### YSc2InN4 (P2/m): biaxial strain in the (001) plane required for a target mean nearest-neighbour distance

At which biaxial strain in the (001) plane does the mean nearest-neighbour distance of YSc2InN4 (P2/m) come to 2.2835 Å, within 0.0010 Å? This is determined with PBEsol in VASP. The accessible settings are limited to 0, +0.75, +1.5 and +2.25 %.

The first run, at 0 %, gives 2.2745 Å.

The value so far is too low. Since stretching a crystal usually moves its atoms apart, the next setting is +0.75 %, which gives 2.2829 Å.

The target of 2.2835 Å is thus met within tolerance, after two runs.